### Which of the crystals that contain nitrogen meets a target minimum direct gap

Target: a minimum direct gap of 4.419 eV, within 0.200 eV. Candidates: 16 crystals that contain nitrogen. Method: LDA in SIESTA 5.4.2, one candidate per run. The geometries used here were relaxed with PBE in an earlier step.

For guidance, the mean atomic mass of each candidate is given here.

```
candidate           mean atomic mass (u)
MgSiN2 (Pna2_1)                     20.1
Al2Ga3InN6 (P-4m2)                  38.5
ZrRuN2 (R-3m)                       55.1
ScAlInN3 (Imm2)                     38.1
Y3GaN4 (R-3m)                       49.1
ScAl3N4 (Cm)                        22.7
HfSi5N8 (I-4)                       30.8
YSc2Al2N5 (R3m)                     30.3
Y2ScInN4 (I4/mmm)                   49.2
Al2GaP2N (Imm2)                     33.3
ScIn5N6 (Cm)                        58.6
YAlIn2N4 (Cm)                       50.2
MgGeN2 (Pna2_1)                     31.2
Y2GaN3 (P3m1)                       48.3
Al3BN4 (P3m1)                       18.5
AlIn2BN4 (Pm)                       40.4
```

Among crystals that contain nitrogen, earlier results link a higher mean atomic mass to a smaller minimum direct gap in most cases. The search uses this.

For YSc2Al2N5, the first candidate, the minimum direct gap comes out as 1.227 eV. Below the target. Next is Al3BN4, whose mean atomic mass is lower at 18.5 u, giving 4.428 eV. This crystal is the one sought, and the search ends.